# Finding the pressure that gives Si5SnC6 (P3m1) a chosen density

This section looks for the pressure that gives Si5SnC6 (P3m1) a density of 4.213 g/cm³, allowing a tolerance of 0.010 g/cm³. The calculations were carried out with GFN1-xTB in tblite 0.8.0. For this part of the report, the only settings that could be modelled were 0, 5, 10 and 15 GPa.

At 10 GPa, the first calculation gives 4.135 g/cm³.

It is known that pressure raises the density. As the result up to this point was too low, this pointed towards 15 GPa, which gave 4.216 g/cm³.

Since this is within the tolerance, the search stopped at this point, having taken two runs.